# Screening crystals that contain titanium for a chosen formation energy

Among 9 crystals that contain titanium, I looked for one with a formation energy of −2.891 eV/atom (within 0.090 eV/atom), calculating the candidates one after another with WC in SIESTA 5.4.2. The candidates and their mean nearest-neighbour distances, as obtained in earlier calculations, are as follows:

\begin{tabular}{lrr}
\hline
candidate & structure & mean nearest-neighbour distance (Å) \\
\hline
TiCoSi & Pnma & 2.3758 \\
Sc3TiN4 & Pm-3m & 2.2009 \\
HfTiPb2O6 & P4/mmm & 2.1436 \\
TiNb5N6 & Cmmm & 2.1617 \\
TiNbB4 & P6/mmm & 1.9830 \\
TiO2 & P6\_222 & 1.8094 \\
TiVMoSi6 & P2 & 2.5052 \\
Ti2VWO8 & Cmmm & 1.9362 \\
TiNbW2C4 & Pmm2 & 2.1841 \\
\hline
\end{tabular}

In earlier results for crystals that contain titanium, those with a larger mean nearest-neighbour distance have mostly had a higher formation energy as well, and this guides the choice here.

For the first candidate, HfTiPb2O6, the calculated formation energy is −2.544 eV/atom.

As the result lies above the target, the search continues with TiNbB4, where the mean nearest-neighbour distance is smaller at 1.9830 Å, and obtains −0.994 eV/atom.

The result for TiNbB4 moved away from the target, against the rule of thumb, so the mean nearest-neighbour distance is evidently not all that matters. The search continues regardless. As the result lies above the target, the search continues with TiO2, where the mean nearest-neighbour distance is smaller at 1.8094 Å, and obtains −3.090 eV/atom.

The value falls short, so the next choice is Ti2VWO8, whose mean nearest-neighbour distance of 1.9362 Å is larger. Its result is −2.835 eV/atom.

This crystal fits the requirement, so no further candidates need to be checked.